Which pressure gives Li2TaNbO6 (Fm-3m) a minimum direct gap of 2.022 eV, to within 0.005 eV? Calculations with PBEsol in Quantum ESPRESSO are used to find out. Consider only 0, 2.5, 5, 7.5 and 10 GPa, since runs at any other setting are not possible here.

The run at 0 GPa returns 1.972 eV. The first value is too low, and it was obtained at an end of the range. Only one direction is left. Setting 2.5 GPa gives 1.999 eV. A straight line through the last two runs reaches the target at about 4.6 GPa. The nearest available setting is 5 GPa, which gives 2.025 eV. Since this agrees with the target 2.022 eV within the tolerance, the search stops here.